### The lattice parameter a of CoSi2 (fluorite) as a function of share of Si replaced by Ge

This exercise finds the share of Si replaced by Ge giving CoSi2 (fluorite) a lattice parameter a of 5.407 Å, within 0.004 Å. All runs are PET-OMat-S calculations in UPET. The calculations can be set up for the following settings and no others: 0, 6.25, 12.5 and 25 %.

The search begins at 25 %, with a result of 5.447 Å. The first result, taken at an end of the range, was too high. This leaves only one direction open. Running with 12.5 % gives 5.407 Å. The value is close enough to the target, so the search ends after two runs.